# Tuning the volume per atom of Ti3PdSi4 (Pc) through the strain along [010] under uniaxial stress

For Ti3PdSi4 (Pc), we look for the strain along [010] under uniaxial stress that brings the volume per atom to 15.011 Å³, allowing a tolerance of 0.008 Å³. Each run is a PBE calculation in VASP. The settings open to us are limited to -2, -1, 0, +1 and +2 %, so only these can be considered.

We begin at 0 %, which gives 15.039 Å³. The result is too high. Physics helps with the next choice here: stretching a crystal usually gives it more volume. Following this, we move to −2 %, which gives 14.972 Å³. If we draw a straight line through the last two results, it meets the target near −0.8 %. We therefore run at −1 %, the closest available setting, and obtain 15.015 Å³. This is within the tolerance, so the search ends here.